We look for the biaxial strain in the (010) plane at which the strain normal to the plane of Ga3In2AsP4 (Imm2) equals -0.8 %, allowing a tolerance of 0.1 %. The answer comes from calculations with PBE in VASP. The data set covers the settings -1.6, -0.8, +0.8 and +1.6 % and no others.

Run one is made at -1.6 %. It gives 1.0 %. The value so far is too high. Since a crystal that is stretched in a plane usually gets thinner across it, the next setting to try is +0.8 %, which gives -0.4 %. From the last two runs, a linear estimate places the target at roughly +1.49 %. The next run is at +1.6 %, the closest available setting, and yields -0.8 %. The run at +1.6 % gives -0.8 %, which meets the target. In total the search needed three runs.